### Which biaxial strain in the (110) plane brings the volume per atom of La4Rh3 (I-43d) to a set value?

We look for the biaxial strain in the (110) plane that brings the volume per atom of La4Rh3 (I-43d) to 26.37 Å³, with a tolerance of 0.02 Å³. Each run uses MACE-MPA-0 in MACE. You can run the calculation only at 0, +0.5, +1 and +1.5 %.

You start at 0 % and obtain 26.09 Å³. The current value is too low. From physics we know that stretching a crystal usually gives it more volume, so +1 % is the sensible next choice. It yields 26.30 Å³.

A straight line through the two latest points meets the target at roughly +1.33 %. At +1.5 %, the nearest setting, the result is 26.41 Å³. None of the available settings works. The results for +1 % and +1.5 % enclose the target of 26.37 Å³, and both lie outside the tolerance. Of the two, +1.5 % comes closest with 26.41 Å³. A linear estimate places the target at about +1.32 %.